We want to find the strain along [110] under uniaxial stress at which SrLi4Se2Br2 (P4/mmm) has a transverse strain of 0.163 %, give or take 0.040 %. To get there we run PBE calculations in VASP. The list of possible settings is short: -1.5, -0.75, +0.75 and +1.5 %. Nothing outside that list can be run.

The first run is at +0.75 %, and it gives -0.180 %. The value so far is too low. We know that a crystal that is stretched in one direction usually shrinks across it, so the next setting should be on the side this points to. That is -1.5 %, and it gives 0.371 %.

The linear estimate from the last two runs is about -0.65 %. We take -0.75 %, the nearest setting we have, which gives 0.185 %. That is within the tolerance of the target, so the search ends here.